A scan over the pressure to reach a wanted lattice parameter c for HfSnO4 (P4/mmm)

We want to find the pressure that brings the lattice parameter c of HfSnO4 (P4/mmm) to 5.04 Å, give or take 0.01 Å, using r2SCAN in GPAW. Runs can be done at 0, 4, 8 and 12 GPa, but not at any setting in between or beyond.

We start at 12 GPa and get 4.99 Å.

Physics helps here: pressure usually shortens the lattice parameters. As the current value is too low, we move to 4 GPa. The result is 5.04 Å.

With 5.04 Å at 4 GPa, the target of 5.04 Å is met after two runs.